The aim is a mean nearest-neighbour distance of 1.950 Å for Al2Ga3InN6 (Cm), within 0.002 Å, and the setting to vary is the biaxial strain in the (001) plane. Each run is a PET-OMat-S calculation in UPET 0.3.1. The runs I have available cover -3, -1.5, 0, +1.5 and +3 % and nothing in between.

The first run, at −3 %, gives 1.917 Å. I have a value that is too low. Because stretching a crystal usually moves its atoms apart, the next setting to try is −1.5 %, and it yields 1.930 Å.

If the value changed linearly, the target would be reached at about +0.8 %. The closest available setting is +1.5 %. It gives 1.954 Å. The target lies between the results at −1.5 % and +1.5 %, so I try 0 %, which lies between the two. It gives 1.944 Å. No available setting works here. The target of 1.950 Å falls between the results of the neighbours 0 % and +1.5 %, and neither is within the tolerance. The closest is +1.5 % at 1.954 Å. Interpolating linearly, I would expect the target at roughly +0.9 %.